At which strain along [001] under uniaxial stress does the volume per atom of Sr2ScTaO6 (P4/mmm) reach 13.42 Å³, within 0.01 Å³? We answer this with r2SCAN calculations in VASP. Calculations are available only at 0, +0.5, +1 and +1.5 %.

Starting at 0 % gives 13.37 Å³. With the value too low, the next step follows from physics: stretching a crystal usually gives it more volume. Hence +1 %, giving 13.46 Å³. Linear estimation puts the target at about +0.56 %. The nearest setting available is +0.5 %, giving 13.42 Å³. With 13.42 Å³, the run at +0.5 % meets the target. The search took three runs.